### Search over thickness of a hydrogen-capped film with (111) faces for a chosen ionisation energy of C (diamond)

The task is to find the thickness of a hydrogen-capped film with (111) faces at which the ionisation energy of C (diamond) reaches 3.37 eV, within 0.02 eV. Calculations with PBEsol in GPAW answer this. The structures used here come from an earlier relaxation with PBE. Calculations are available only at 6.2, 10.3, 14.4 and 18.6 Å.

The first run is at 6.2 Å. It gives 3.72 eV. The first run used an extreme setting. Its value was too high. Only settings on one side remain. The next run uses 10.3 Å. It gives 3.47 eV. Further in the same direction lies 18.6 Å. The run there gives 3.30 eV. The target lies between the results at 10.3 Å and 18.6 Å. The next run is at 14.4 Å, between the two. It gives 3.37 eV. The tolerance is met. The search took four runs in total.